Setting the density of Ge2N2O (Cmc2_1) by varying the biaxial strain in the (010) plane

Calculations with revPBE+D3(BJ) in CP2K are used to find the biaxial strain in the (010) plane at which the density of Ge2N2O (Cmc2_1) equals 4.81 g/cm³ within 0.02 g/cm³. The choice is limited to -3, -2, -1 and 0 %, since calculations are possible at these settings and at no others.

The search begins at 0 %, with a result of 4.59 g/cm³. It is known that stretching a crystal usually lowers its density. Because the current value is too low, the next run used −1 % and obtained 4.67 g/cm³. Drawing a straight line through the last two results puts the target near −2.7 %. The run at −3 %, the nearest setting, gives 4.84 g/cm³. The results at −3 % and −1 % bracket the target. A run at −2 % gives 4.75 g/cm³. Between the adjacent settings −3 % and −2 % the result crosses 4.81 g/cm³, but neither lands within the tolerance, so no available setting fits. The nearest result is 4.84 g/cm³, from −3 %. A straight line through both results meets the target at roughly −2.7 %.